For SnS2 (Fd-3m), the pressure is sought at which the band gap equals 0.644 eV within 0.010 eV. The search uses PBEsol+D3(BJ) as implemented in SIESTA. Only the settings 0, 1, 2 and 3 GPa are available for these runs.

The first run, at 0 GPa, gives 0.850 eV. The first run was made at one end of the range of settings, and its value came out too high. Only settings on one side of it therefore remain, so 2 GPa was run next, giving 0.716 eV.

Fitting a straight line to the last two results puts the target at roughly 3.1 GPa. The closest setting that can be used is 3 GPa, and it gives 0.651 eV. That lies within tolerance of the target of 0.644 eV, and the search stops after three runs.

The following table sets out all of the runs above, in the order in which they were performed.

<table>
<tr><th>pressure (GPa)</th><th>band gap (eV)</th></tr>
<tr><td>0</td><td>0.850</td></tr>
<tr><td>2</td><td>0.716</td></tr>
<tr><td>3</td><td>0.651</td></tr>
</table>